For AlP (zinc blende), the question is which biaxial strain in the plane normal to [111] gives a shortest interatomic distance of 2.351 Å, within 0.002 Å. Calculations with PBE, run in the unnamed plane-wave code, are used to answer it. Keep in mind that runs exist only for -2.45, -0.96, 0 and +0.78 %, so the answer must be one of these settings.

The search starts at 0 %, and the value there is 2.385 Å. The value so far is too high. Since stretching a crystal usually moves its atoms apart, the next setting to try is -0.96 %, which gives 2.371 Å. The last two results, joined by a straight line, reach the target at about -2.33 %. Taking the nearest available setting, -2.45 %, gives 2.350 Å. The value is within the tolerance, which completes the search after three runs.